### Volume per atom of Cr2CdS4 (spinel) and the share of Cr replaced by Al required for a given value

Calculations with PET-OMat-S in UPET 0.3.1 are carried out at several values of the share of Cr replaced by Al until the volume per atom of Cr2CdS4 (spinel) lies within 0.02 Å³ of 19.87 Å³. Results can be obtained at 0, 25, 50, 75 and 100 % and at no other setting.

Starting at 50 %, one obtains 19.72 Å³.

This is too low, and a single run cannot show which way to move, so a second run is made at 75 %. It gives 19.80 Å³.

A linear estimate from the last two results places the target near 97 %. The closest setting that can be used is 100 %, which yields 19.91 Å³.

Between the adjacent settings 75 % and 100 % the result passes through the target of 19.87 Å³, but neither value is within the tolerance. The best available is 100 %, at 19.91 Å³. By linear interpolation the target would be reached at about 91 %.